At what thickness of a film with (11-20) faces does MgZnCd2S4 (P3m1) reach a mean nearest-neighbour distance of 2.4275 Å, within 0.0020 Å? I worked it out with MACE-MPA-0 calculations in MACE 0.3.16. Runs are only possible at 4, 6, 8 and 10 Å, so I'll stick to those.

My first run was at 4 Å, which gives 2.3855 Å.
A run at one limit of the range gave a value that is too low. The search can only move inward from there. Next comes 8 Å, with a result of 2.4145 Å.
Right direction, not far enough. Going on to 10 Å gives 2.4272 Å.
That meets the target within the tolerance, after three runs.